# Search over pressure for a chosen lattice parameter a of ZnS (zinc blende)

A lattice parameter a of 5.3333 Å, within 0.0100 Å, is targeted for ZnS (zinc blende) by varying the pressure. All runs were made in the chgnet package with CHGNet 0.3.0. Runs can only be performed at the following settings: 0, 3, 6, 9 and 12 GPa.

The initial run was done at 0 GPa and yields 5.4478 Å. The value so far is too high. Since pressure usually shortens the lattice parameters, the next run uses 3 GPa, which gives 5.3872 Å. A straight line through the last two runs reaches the target at about 5.7 GPa. The nearest available setting is 6 GPa, which gives 5.3344 Å. The target is reached at 6 GPa, where 5.3344 Å is obtained. This took three runs.

The table below lists every run mentioned above, in the sequence in which the runs were made.

<table>
<tr><th>pressure (GPa)</th><th>a (Å)</th></tr>
<tr><td>0</td><td>5.4478</td></tr>
<tr><td>3</td><td>5.3872</td></tr>
<tr><td>6</td><td>5.3344</td></tr>
</table>